The task is to find the pressure that brings the band gap of SiO2 (rutile) to 5.37 eV, within 0.02 eV. Each run is a calculation with PBEsol in Quantum ESPRESSO 7.5. Calculations are available only at the following settings: 0, 2, 4 and 8 GPa.

A first calculation at 8 GPa yields 5.78 eV. The value from the first run is too high. That run used the outermost setting, so nothing lies further in that direction. We therefore turn to 4 GPa, and obtain 5.58 eV. Drawing a straight line through the last two points, we expect the target near -0.2 GPa. The run at 0 GPa, the nearest setting, gives 5.37 eV. The target of 5.37 eV is thus met. The search required three runs.